# Finding the share of Sc replaced by Zr that gives ScP (rock salt) the wanted lattice parameter a

The aim here is to find the share of Sc replaced by Zr at which ScP (rock salt) has a lattice parameter a of 5.2510 Å, to within 0.0005 Å, using PBEsol in VASP. We can run calculations at 0, 6.25, 12.5 and 25 %, and at no other settings.

We start at 0 %, which gives 5.2539 Å. Next came 6.25 %, which gave 5.2507 Å. It was chosen because the first run, made at the outermost setting, had produced a value that was too high, leaving only the settings on one side. The result falls within the tolerance, which completes the search in two runs.